This search targets a lattice parameter c of 5.41 Å, within 0.02 Å, for SnS2 (CdI2 type). The variable is the pressure, and LDA calculations in SIESTA 5.4.2 supply each value. We restrict the runs to 0, 1.5, 3, 4.5 and 6 GPa, and no intermediate settings are computed.

A first run at 4.5 GPa returns 5.23 Å. The value so far is too low. Since pressure usually shortens the lattice parameters, the search moves to 3 GPa, which gives 5.31 Å. The two most recent runs define a straight line that meets the target at about 1.1 GPa. The run at 1.5 GPa, the nearest available setting, gives 5.41 Å. This meets the target of 5.41 Å within the tolerance, so no further runs are needed.